**Search for the pressure that sets the lattice parameter c of BN (P6_3/mmc)**

The aim is to find the pressure at which BN (P6_3/mmc) has a lattice parameter c of 6.386 Å, within 0.010 Å. The lattice parameter c is calculated with r2SCAN+rVV10 in VASP. The available settings are limited to 0, 0.5, 1 and 2 GPa.

A first calculation at 0 GPa gives 6.533 Å. The value so far is too high. Since pressure usually shortens the lattice parameters, the next setting is 0.5 GPa, which gives 6.458 Å. A linear estimate from the last two runs places the target near 0.98 GPa. The closest setting that can be run is 1 GPa, and it gives 6.393 Å. With this result inside the tolerance, the search is complete after three runs.